# Matching a wanted electron affinity for CdTe (zinc blende) by adjusting the thickness of a film with (110) faces

For CdTe (zinc blende), which thickness of a film with (110) faces brings the electron affinity to 3.62 eV, within 0.03 eV? Each trial is a vdW-DF calculation in SIESTA 5.4.2. All structures were first relaxed with PBEsol. The calculations here then started from them. The available settings are 4.6, 6.9, 9.1 and 11.4 Å. There are no runs at any other setting.

The first run is at 6.9 Å and gives 3.50 eV. That is too low, and one run does not tell us which way to go. So a second run at 9.1 Å: it gives 3.62 eV. This lies within the tolerance of the target, and the search is done.